## Selection of crystals of space group P4mm that contain oxygen with a given electronic permittivity

The aim is to find, among 10 crystals of space group P4mm that contain oxygen, one with an electronic permittivity of 7.1 within 0.1. Candidates are calculated one after the other with LDA in VASP. Earlier calculations give the band gap for every candidate, as shown in the following table.

| candidate | band gap (eV) |
|---|---|
| MgTiO3 | 2.80 |
| MgSnO3 | 1.38 |
| ZrTiSn2O6 | 0.83 |
| Ba2HfTiO6 | 2.45 |
| Ba2ZrTiO6 | 1.80 |
| PbZrO3 | 2.08 |
| SnPbO3 | 1.44 |
| ZrTiGe2O6 | 1.37 |
| KNbO3 | 1.54 |
| Sr2HfTiO6 | 2.54 |

Among crystals of space group P4mm that contain oxygen, a larger band gap has mostly gone with a lower electronic permittivity in earlier results, and the search uses this as a guide.

The search begins with Ba2ZrTiO6. Its electronic permittivity is 5.7. Being below the target, this calls for a smaller band gap. ZrTiSn2O6, at 0.83 eV, gives 7.1. This crystal satisfies the tolerance and is the one looked for, and the search concludes after two runs.